The question is at which strain along [11-20] under uniaxial stress the density of CdPbTeSe (R3m) reaches 7.474 g/cm³, within 0.005 g/cm³. We answer it with SevenNet-0 calculations in SevenNet. Any run has to use one of -1.5, 0, +1.5 and +3 %. Settings in between are not available.

At 0 % the result is 7.512 g/cm³. So far the result is too high. The physics helps here: stretching a crystal usually lowers its density. Following that, we run +1.5 % and obtain 7.476 g/cm³. The result matches 7.474 g/cm³ within the tolerance, which ends the search after two runs.